Effective hole mass of crystals that contain scandium: search for a target value

Calculations with PBEsol in Quantum ESPRESSO 7.5 determine the effective hole mass of 15 crystals that contain scandium, one at a time, until one comes to 0.450 mₑ, within 0.060 mₑ.

The following values of minimum direct gap come from earlier calculations on the candidates.

| candidate | structure | minimum direct gap (eV) |
|---|---|---|
| Na2ScH4ClO4 | P4/nmm | 4.5 |
| Y2ScGaN4 | R3m | 1.3 |
| ScAuS2 | R-3m | 1.7 |
| YSc2GaN4 | Pmmm | 0.5 |
| LaYSc2O6 | P4/mmm | 2.5 |
| ScPO4 | Cmmm | 1.2 |
| ScAlN2 | P-4m2 | 2.9 |
| Sc4Al3GaN8 | Pm | 0.6 |
| CsScTl2F6 | I4/m | 4.2 |
| Y2ScAlO6 | R-3 | 4.4 |
| LaScCdO4 | I4mm | 1.7 |
| YSc2InN4 | P2/m | 0.7 |
| Y2Sc3In2N7 | R3m | 1.4 |
| YScInN3 | C2/m | 1.5 |
| LaScO3 | P2/m | 3.1 |

Among crystals that contain scandium, a larger minimum direct gap has mostly gone with a larger effective hole mass in earlier results. The search uses this to pick the next candidate. The first candidate is YSc2GaN4, with an effective hole mass of 0.355 mₑ. Since the value is below the target, Sc4Al3GaN8 is chosen for its larger minimum direct gap of 0.6 eV. Its result is 0.341 mₑ. The result for Sc4Al3GaN8 moved away from the target, against the rule of thumb. So the minimum direct gap is not all that counts, and the search goes on. Since the value is below the target, YSc2InN4 is chosen for its larger minimum direct gap of 0.7 eV. Its result is 0.397 mₑ. This is the crystal that was looked for, and the search ends.